We wanted to find the biaxial strain in the (110) plane at which RuO2 (rutile) had a volume per atom of 10.35 Å³, give or take 0.01 Å³. For that we ran AM05 in VASP. Only the settings -0.5, 0, +0.5 and +1 % are admissible for the calculations.

The first run, at +1 %, gave 10.42 Å³.

At this point the value was too high. We knew that stretching a crystal usually gives it more volume, so we moved to +0.5 %, which gave 10.35 Å³. That fell inside the tolerance, and we were done after two runs.